### A target band gap and where to find it among crystals that contain bismuth

Which of these 14 crystals that contain bismuth has a band gap of 2.4 eV, within 0.1 eV? The band gap is calculated for one candidate at a time with PBE0@PBE in GPAW 26.7.0. The structures come from an earlier relaxation with PBEsol. Already known for all candidates is the mean atomic mass, listed below.

| candidate | mean atomic mass (u) |
|---|---|
| LuAl2BiO6 (Fm-3m) | 53 |
| Ca2NbBiO6 (Pmm2) | 48 |
| Bi2TeCl2O (P-4m2) | 105 |
| InBiO3 (R32) | 74 |
| InBiS3 (R3c) | 84 |
| AlBiO4 (I-4) | 50 |
| LiBiO3 (R3c) | 53 |
| Al4Bi2O9 (Pbam) | 45 |
| GaBiS3 (R3c) | 75 |
| LaAl2BiO6 (I-42m) | 50 |
| NaBiO3 (R-3) | 56 |
| RbBiF4 (R-3m) | 62 |
| BiS2 (C2/m) | 91 |
| AlBiS3 (R3c) | 66 |

Earlier results for crystals that contain bismuth show that those with a higher mean atomic mass mostly have a smaller band gap. We use this to choose the next candidate. We start with Bi2TeCl2O and get 1.9 eV. Since the result is too low, we turn to BiS2, which has a lower mean atomic mass (91 u). It gives 2.2 eV. By a linear estimate, the target needs a mean atomic mass of about 82 u. Among the remaining crystals, InBiS3 is closest at 84 u. Its result is 2.4 eV. This crystal meets the target, and we stop.